**Screening crystals of four elements by band gap**

This report follows a search among 8 crystals of four elements. The target is a band gap of 3.154 eV within 0.100 eV, and we calculate each candidate with RPBE in VASP 6.6.1. The crystal structures come from an earlier relaxation with PBE. The following table gives the known mean atomic mass for each candidate.

```
candidate  structure  mean atomic mass (u)
LaNiBN        P4/nmm                  55.6
HfVWC3         P-3m1                  74.9
NaLiNb2O6         R3                  31.2
AlIn2AsP2       Imm2                  65.6
ZnCdIN           R3m                  79.7
Ba2ZrTaO6     P4/mmm                  64.3
CaZr2PbO6     P4/mmm                  52.6
AlGaIn2O6         R3                  42.2
```

Among crystals of four elements, a higher mean atomic mass mostly goes with a smaller band gap, according to earlier results. The search uses this to pick candidates. First we calculate CaZr2PbO6 and obtain 2.932 eV. To bring the value up, we take AlGaIn2O6, a crystal with a lower mean atomic mass of 42.2 u. The result is 2.051 eV. For AlGaIn2O6, the value moves the wrong way despite its mean atomic mass. So mean atomic mass is not the only factor, and the search continues. We are below the target and move to a lower mean atomic mass: NaLiNb2O6, at 31.2 u, yields 3.217 eV. The result identifies this crystal as the one sought, which completes the search.